### The formation energy as a criterion for choosing among crystals of space group C2

Among 15 crystals of space group C2, one with a formation energy of -0.6794 eV/atom, within 0.0900 eV/atom, is wanted. Calculations with r2SCAN in the unnamed plane-wave code treat one candidate at a time.

Previous calculations supply the volume per atom for all candidates. They are listed below.

```
candidate,volume per atom (Å³)
Li2Nb2N3F3,11.7
InPSe2S2,27.0
In2Au2SeS3,25.5
NaCuH2O2,11.1
In2Cu2SeS3,22.0
Al2Ga2InSb4As,28.9
Si3GeO8,14.3
Ga3In2As2N3,16.9
In2Ag2SeS3,25.4
TiNiSi2Ge2,14.4
Al2Ag2TeSe3,26.1
YSc4AlN6,11.5
Si2GeO6,12.9
Sn2CO6,12.0
Nb3AsP2,16.5
```

Earlier results for crystals of space group C2 show that those with a larger volume per atom mostly have a higher formation energy. This trend guides the choice of the next candidate.

1. The first candidate is InPSe2S2. Its formation energy comes out as -0.4389 eV/atom.
2. This is too high, so a crystal with a smaller volume per atom comes next. It is In2Ag2SeS3, with a volume per atom of 25.4 Å³, and it gives -0.5787 eV/atom.
3. Since the value is too high, the next candidate should have a smaller volume per atom. For In2Cu2SeS3 (22.0 Å³), the result is -0.6317 eV/atom.

This lies within the tolerance. This crystal is the one that was sought.